Using PBE+D3(BJ) as run in VASP, calculations are performed for GaBAsN (P-6m2) at several values of the share of Ga replaced by Al until its mean nearest-neighbour distance lies within 0.001 Å of 1.882 Å. For this question, the available settings are 0, 33.3, 66.7 and 100 %. Runs at any setting in between cannot be made.

As a starting point, a run at 33.3 % yields 1.885 Å. Because the result is too high and a single run cannot reveal the direction to take, a further calculation follows at 0 %. It gives 1.902 Å. The direction of the last step was wrong, and so the next setting is taken on the other side. At 66.7 %, the calculation gives 1.882 Å. This result lies close enough to the target, so no further runs are needed.